### Which of the point defects in crystals that contain germanium reaches a target change in volume per atom

We search among 14 point defects in crystals that contain germanium for one with a change in volume per atom of -1.2 % within 0.2 %, computing one candidate at a time with r2SCAN+D3(BJ) in VASP. Before the search starts, we list the distance to the site's neighbours of each candidate from earlier calculations.

```
candidate  crystal structure                                              defect  mean distance to neighbours (Å)
SiGe9                    R3m                                             11.1% P                           2.3679
Ge6SnC                  P3m1                          In-doped, cell of 32 atoms                           2.3600
GeSnSe3S                P3m1                          Bi-doped, cell of 24 atoms                           2.8538
GeSn2Se6               P-3m1                          Nb-doped, cell of 36 atoms                           2.6152
Si7Ge                   R-3m  14.3% As, +0.8% biaxial strain in the (0001) plane                           2.5617
Ge3Sn2                    Cm                                              25% In                           2.7758
GeSiC2                 P-6m2                          Al-doped, cell of 36 atoms                           1.8922
Ge11Sn5                 P3m1                                              20% Bi                           2.7809
Mg8SiGe3               Pm-3m                          Bi-doped, cell of 24 atoms                           2.8705
Si3GeSnC3               P3m1                                             8.33% N                           2.1026
GeSeS                  P-3m1                          Hf-doped, cell of 24 atoms                           2.5295
GeSnS4                  P3m1                                              25% Cl                           2.6756
SiGe3O8                 C2/m                                            16.7% Ga                           1.9437
Si3Ge3Sn4               Imm2                                              25% As                           2.4917
```

Earlier results indicate that, among point defects in crystals that contain germanium, the change in volume per atom is mostly larger when the distance to the site's neighbours is larger. We let this guide the search.

The search opens with Hf-doped GeSeS. Its change in volume per atom is 1.9 %. Since the result is too high, we go to a smaller distance to the site's neighbours: Si3GeSnC3 with 8.33% N, at 2.1026 Å, gives 0.4 %. This is too high, so we take a crystal with a smaller distance to the site's neighbours next: Al-doped GeSiC2, whose distance to the site's neighbours is 1.8922 Å. It gives -1.0 %. This crystal is the one the search looks for, and the search ends after three runs.